The task is to find the biaxial strain in the (100) plane at which Mg2Al3GaO8 (C2/m) has a band gap of 4.68 eV, to within 0.01 eV. Each run uses r2SCAN in VASP. Before these calculations, all structures were relaxed with a different method, PBE. Runs can only be done at -2.4, -1.6, -0.8 and 0 %. Nothing in between is available.

Starting at 0 %, the calculation returns 4.56 eV. Run 1 was at an end of the available range. The value was too low. The search continues on the one remaining side. Setting −0.8 % gives 4.62 eV.

A straight line through the last two runs reaches the target at about −1.60 %. The nearest available setting is −1.6 %, which gives 4.68 eV. The target of 4.68 eV is met within the tolerance, and the search finishes after three runs.